**Which biaxial strain in the (0001) plane gives In2SeS (P-6m2) the wanted mean nearest-neighbour distance**

This search sought the biaxial strain in the (0001) plane giving In2SeS (P-6m2) a mean nearest-neighbour distance of 2.5754 Å, within 0.0010 Å. All runs used r2SCAN+D4 with VASP. Runs were possible only at -1, 0, +1 and +2 %.

The search started at +1 %, which gave 2.5943 Å. It is known that stretching a crystal usually moves its atoms apart. Because the current value was too high, 0 % was chosen next. It gave 2.5850 Å. A straight line through the two latest runs gave about -1.0 % for the target, so the next run was at -1 %, the closest available. It gave 2.5754 Å. The search stopped at -1 %, where the result of 2.5754 Å met the target.

All runs described above are listed below in the order in which they were made.

| strain (%) | mean nearest-neighbour distance (Å) |
|---|---|
| 1 | 2.5943 |
| 0 | 2.5850 |
| -1 | 2.5754 |